### Which of the crystals that contain scandium has the maximum zone-centre phonon frequency without LO shift we want

We look for a crystal with a maximum zone-centre phonon frequency without LO shift of 719.05 cm⁻¹, within 20.00 cm⁻¹, among 11 crystals that contain scandium, calculating one candidate after another with PET-OMAD-S in UPET 0.3.1.

For every candidate, the mean atomic mass is known in advance:

```
candidate	structure	mean atomic mass (u)
Sc3AlN4	Cmmm	27.23
Y2ScAlN4	P2/m	38.22
ScAlP2	R-3m	33.47
Y6ScAlN8	C2/m	44.84
Sc6GaN7	R-3m	31.25
YSc3In2N6	C2/m	44.79
MgScTaAs	Pmmn	81.28
YScAl4N6	Cm	27.15
Sc2InN3	Immm	41.13
Sc3Al2GaN6	Cm	28.55
Sc7AlN8	Cmmm	28.36
```

Among crystals that contain scandium, a higher mean atomic mass has usually gone together with a lower maximum zone-centre phonon frequency without LO shift. That pattern steers the search.

First up is Y2ScAlN4: its maximum zone-centre phonon frequency without LO shift comes out at 646.01 cm⁻¹. To bring the value up, the next choice has a lower mean atomic mass: Sc6GaN7, at 31.25 u, giving 657.47 cm⁻¹. Since the value is below the target, a crystal with a lower mean atomic mass comes next. YScAl4N6, whose mean atomic mass is 27.15 u, yields 751.69 cm⁻¹. A linear estimate from the two latest results places the target at about 28.57 u in mean atomic mass. Sc3Al2GaN6, at 28.55 u, is the closest remaining candidate, giving 726.50 cm⁻¹. This is the crystal being sought, so the search ends here.